Here the question is which of 12 crystals that contain germanium has a Young's modulus of 34.7 GPa, within 7.0 GPa. To answer it, I calculate the Young's modulus with PBEsol in the unnamed plane-wave code, one crystal at a time.

Earlier calculations give the volume per atom of each candidate, listed in the table below.

| candidate | volume per atom (Å³) |
|---|---|
| TiNiGe (P-62m) | 13.5 |
| MoGeC2 (R3m) | 12.3 |
| Ga4GeSb2Te (I-42m) | 27.4 |
| GeSn (NiAs type) | 23.8 |
| Be2GeSnAs4 (I-4) | 20.7 |
| Zr6GeBi2 (P-62m) | 22.0 |
| WMoGeC (P3m1) | 12.8 |
| TiMoGe (P3m1) | 16.1 |
| LaYGe2O7 (C2) | 14.7 |
| ZrGeO4 (P4/nbm) | 10.3 |
| Cs4GeSnCl12 (R-3m) | 30.3 |
| ThGeO4 (I4_1/amd) | 14.3 |

For crystals that contain germanium, earlier results suggest that the Young's modulus is mostly lower where the volume per atom is larger. I let this guide the search. The first candidate is TiNiGe. Its Young's modulus comes out as 223.5 GPa. Too high, so the next candidate should have a larger volume per atom. I pick GeSn, with 23.8 Å³, which gives 37.7 GPa. This is the crystal I was looking for, so the search ends here.